We search 12 crystals of space group I-42m for an elastic constant C33 of 78 GPa, within 2 GPa, calculating one candidate after another with PET-MAD-S 1.6 as implemented in UPET 0.3.1.

For reference, the following table lists the mean nearest-neighbour distance of each candidate, taken from earlier calculations.

```json
[
  {"candidate": "Cu2AgSbSe4", "mean nearest-neighbour distance (Å)": 2.4581},
  {"candidate": "KMg2GaS4", "mean nearest-neighbour distance (Å)": 2.4221},
  {"candidate": "Cu2HgSbS4", "mean nearest-neighbour distance (Å)": 2.3659},
  {"candidate": "Cu2AgAsSe4", "mean nearest-neighbour distance (Å)": 2.4303},
  {"candidate": "Mg2ZnCdS4", "mean nearest-neighbour distance (Å)": 2.3946},
  {"candidate": "Cu2ZnSnS4", "mean nearest-neighbour distance (Å)": 2.3222},
  {"candidate": "Cu2HgPbS4", "mean nearest-neighbour distance (Å)": 2.3716},
  {"candidate": "Al4GeSb2Se", "mean nearest-neighbour distance (Å)": 2.5230},
  {"candidate": "MgCd2HgSe4", "mean nearest-neighbour distance (Å)": 2.6101},
  {"candidate": "Cu2AgPSe4", "mean nearest-neighbour distance (Å)": 2.3495},
  {"candidate": "Cu2AgSbS4", "mean nearest-neighbour distance (Å)": 2.3444},
  {"candidate": "Be2GaCuS4", "mean nearest-neighbour distance (Å)": 2.1714}
]
```

Earlier results for crystals of space group I-42m show that those with a larger mean nearest-neighbour distance mostly have a lower elastic constant C33, which helps guide the choice here.

The search opens with Cu2AgSbS4, and its elastic constant C33 is 83 GPa. The last result is too high, which points to a crystal with a larger mean nearest-neighbour distance. For Cu2HgSbS4, with 2.3659 Å, we get 82 GPa. Too high, so a larger mean nearest-neighbour distance is called for. The next choice is Cu2HgPbS4, at 2.3716 Å, and it yields 82 GPa. With the result above the target, we try KMg2GaS4, whose mean nearest-neighbour distance of 2.4221 Å is larger. Its result is 33 GPa. A linear estimate through the two most recent results gives a mean nearest-neighbour distance of about 2.3757 Å. Of the candidates still available, Mg2ZnCdS4 lies nearest at 2.3946 Å, and its result is 78 GPa. This is the crystal we were looking for, so the search stops here.